To find which of 12 films with (010) faces that contain silicon came to a surface energy of 0.990 J/m², within 0.020 J/m², candidates were calculated singly in the chgnet package with CHGNet 0.3.0.

Values of mean nearest-neighbour distance from earlier calculations were available for all candidates and are given below.

| candidate | crystal structure | film | mean nearest-neighbour distance (Å) |
|---|---|---|---|
| SnSiO4(010) | Cmmm | 9.6 Å | 1.8523 |
| WMo3Si8(010) | Immm | 11.8 Å | 2.5581 |
| PtSi2SnC2(010) | Imm2 | 8.1 Å | 1.9903 |
| Al2Fe3Si3(010) | P-1 | 11.8 Å | 2.2961 |
| TiSiGe(010) | Fdd2 | 4.3 Å | 2.6429 |
| PtSi(010) | Pnma | 7.3 Å | 2.3977 |
| Si4GeC3(010) | Cm | 6.4 Å | 1.9144 |
| NiSi(010) | Pnma | 8.5 Å | 2.2664 |
| HfPdSi(010) | Pnma | 3.8 Å | 2.5528 |
| Si2GeN4(010) | P2_1/m | 4.4 Å | 1.7109 |
| TiSi2(010) | Fddd | 10.2 Å | 2.5311 |
| PtIrSiGe(010) | P2_1/m | 3.6 Å | 2.3950 |

For films with (010) faces that contain silicon, earlier results indicated that the surface energy was mostly lower where the mean nearest-neighbour distance was larger. This rule guided the search.

PtSi2SnC2(010) was calculated first. Its surface energy was 1.173 J/m². Since the value exceeded the target, the next candidate was Al2Fe3Si3(010), with a larger mean nearest-neighbour distance of 2.2961 Å. Its result was 0.990 J/m². The crystal therefore met the requirement, and the search stopped here.